Calculations with rigid-ion Morse in LAMMPS are used to find the biaxial strain in the (100) plane at which the density of SiGeSn2O8 (Pmmm) equals 6.10 g/cm³ to within 0.01 g/cm³. Runs can only be made at the following settings: -1, 0, +1 and +2 %.

At 0 %, the first calculation yields 6.18 g/cm³. Status: the value is too high. It is known that stretching a crystal usually lowers its density. Setting +2 % lies on the side this indicates, and its result is 6.01 g/cm³. Fitting a straight line to the last two results puts the target near +0.9 %. A run at +1 %, the nearest available setting, yields 6.10 g/cm³. The search ends here, since the result is close enough to the target. Total: three runs.

All runs from this section are given below in order of execution.

| strain (%) | density (g/cm³) |
|---|---|
| 0 | 6.18 |
| 2 | 6.01 |
| 1 | 6.10 |